## Screening crystals of space group Pa-3 for a target formation energy

We look among 10 crystals of space group Pa-3 for one with a formation energy of −0.316 eV/atom, within 0.040 eV/atom. Each candidate is calculated separately with LDA in SIESTA 5.4.2. From earlier calculations we have the following values of volume per atom for the candidates.

| candidate | volume per atom (Å³) |
|---|---|
| AlSb | 26.189 |
| GaSb | 25.717 |
| TaTe2 | 25.750 |
| RuSe2 | 17.427 |
| GeS2 | 17.847 |
| PdTe2 | 23.727 |
| TiS2 | 17.054 |
| ZrSe2 | 23.245 |
| IrSe2 | 18.261 |
| TaS2 | 17.699 |

For crystals of space group Pa-3, earlier results suggest a simple rule: a larger volume per atom usually means a higher formation energy. We let this rule steer the search.

Starting with TiS2, we find a formation energy of −1.301 eV/atom.

The result is below target, so TaTe2, with a larger volume per atom of 25.750 Å³, is next. It gives 0.125 eV/atom.

A linear estimate from the last two points suggests a volume per atom near 23.061 Å³. The closest remaining candidate is ZrSe2, at 23.245 Å³, which gives −1.130 eV/atom.

Drawing a straight line through the last two results, we expect the target at a volume per atom of roughly 24.870 Å³. We take GaSb (25.717 Å³) and obtain −0.042 eV/atom.

The value exceeds the target. Next is PdTe2, with a smaller volume per atom, namely 23.727 Å³. The calculation gives −0.322 eV/atom.

The calculation for PdTe2 gives −0.322 eV/atom, which meets the target of −0.316 eV/atom, after five runs.